# Picking one of the films that contain niobium to match a density of states near the Fermi level

Which of these 13 films that contain niobium reaches a density of states near the Fermi level of 0.33 states/eV per atom, to within 0.04 states/eV per atom? Candidates were calculated one by one, PBEsol in GPAW.

Each candidate already has a calculated mean nearest-neighbour distance from earlier work. These are the values:

```
candidate	crystal structure	film	mean nearest-neighbour distance (Å)
TaNb(110)	CsCl type	7.0 Å	2.78
Ta3Nb2V(010)	–	14 Å, V at the surface	2.71
Zr5Ti3Nb2(100)	–	8 Å, Nb at the surface	2.81
Nb5Se2S2(001)	C2/m	20.8 Å	2.53
NbMn(010)	Cmmm	13.4 Å	2.54
TaNbAsP(010)	Imm2	3.4 Å	2.44
TiNbC2(11-20)	R-3m	9.3 Å	2.12
NbMo(110)	CsCl type	6.8 Å	2.72
Ta3Nb2C5(110)	–	8 Å, Nb at the surface	2.03
Nb2W5(001)	C2/m	10.5 Å	2.65
TiTa3Nb2(100)	–	10 Å, Ti at the surface	2.76
Nb6C5(110)	C2/m	4.5 Å	2.06
NbGe2(001)	I4/mmm	12.7 Å	2.67
```

Earlier results for films that contain niobium show that those with a larger mean nearest-neighbour distance mostly have a higher density of states near the Fermi level. That guides the choice here.

Starting with NbMo(110), the density of states near the Fermi level comes out as 1.15 states/eV per atom. Above target, so the next candidate has a smaller mean nearest-neighbour distance: TiNbC2(11-20) at 2.12 Å. It gives 0.36 states/eV per atom. This crystal meets the target within the tolerance. Total: two runs.